The task is to find the strain along [111] under uniaxial stress at which the mean nearest-neighbour distance of Si (diamond) reaches 2.340 Å, within 0.002 Å. WC calculations in ABINIT provide the answer. The setup permits calculations at -3, -2, -1 and 0 % and at no other settings.

The search begins at −3 %, which gives 2.314 Å. The current result is too low, and stretching a crystal usually moves its atoms apart. The search therefore tries −2 % next and obtains 2.326 Å. A linear estimate from the last two results points to roughly −0.8 %, so the next run goes to −1 %, the closest available setting, and returns 2.339 Å. The result lies within the tolerance, which ends the search after three runs.

All runs described so far appear in the table below in the order they were made.

```json
[
  {"strain (%)": -3, "mean nearest-neighbour distance (Å)": 2.314},
  {"strain (%)": -2, "mean nearest-neighbour distance (Å)": 2.326},
  {"strain (%)": -1, "mean nearest-neighbour distance (Å)": 2.339}
]
```